At what biaxial strain in the (001) plane does the maximum zone-centre phonon frequency without LO shift of SiC (zinc blende) reach 786.01 cm⁻¹, to within 2.00 cm⁻¹? We answer this with calculations using MACE-MPA-0+D3(BJ) in MACE 0.3.16. Runs are available at -3, -2, -1 and 0 % only, so the answer must be sought among these settings.

We begin at 0 % and obtain 761.53 cm⁻¹. With the first run made at a limit of the range and its value too low, settings on only one side are left for consideration. -2 % is selected next. The result is 782.60 cm⁻¹. Since the last step helped without reaching the target, we carry on to -3 % and find 792.16 cm⁻¹. The target of 786.01 cm⁻¹ lies between the results for -3 % and -2 %, which are neighbouring settings, but neither result is within the tolerance. The closer of the two is -2 %, with 782.60 cm⁻¹. A straight line between the two results reaches the target at about -2.4 %.